This search looked for a crystal among 14 crystals that contain antimony whose bulk modulus was 34.5 GPa to within 2.0 GPa. Each candidate was calculated separately with PBE+D3(BJ) in VASP.

For each candidate, formation energy was available from earlier calculations and is shown here.

| candidate | structure | formation energy (eV/atom) |
|---|---|---|
| Al4Sb3As | P-43m | −0.1392 |
| SbI3 | P-31m | −0.6651 |
| BiSbS2I2 | Pmn2_1 | −0.5912 |
| InBSbN | P-6m2 | 0.6778 |
| SbAsTeSe2 | R3m | −0.1182 |
| GaAlSb2 | P-4m2 | −0.0879 |
| AgSbBr4 | P2/m | −0.6885 |
| SbAsI3Cl3 | P3 | −0.7042 |
| Sb2Te2S | R3m | −0.1710 |
| Sb4Te3Se3 | P2/m | −0.1928 |
| InSbI3Cl3 | P3 | −0.8943 |
| Sb4Te5Se | C2/m | −0.1537 |
| Sb4Te3Se3 | Pmn2_1 | −0.1648 |
| BiSbI6 | R3 | −0.7276 |

The choice was guided by earlier results for crystals that contain antimony: in most of them, a higher formation energy came with a higher bulk modulus.

1. Starting with SbAsTeSe2, the result was 44.3 GPa.
2. Since the last result exceeded the target, Sb4Te3Se3 (P2/m) was tried next, as its formation energy of −0.1928 eV/atom was lower. It gave 39.0 GPa.
3. The value was too high. The search moved to a lower formation energy with BiSbS2I2 (−0.5912 eV/atom), which gave 22.2 GPa.

The search ended without a match. Based on the results so far and the rule that guided the search, the wanted crystal was expected to have a formation energy between −0.5912 eV/atom and −0.1928 eV/atom, but none of the untried candidates fell in that range. The closest result was that of Sb4Te3Se3 (P2/m), at 39.0 GPa.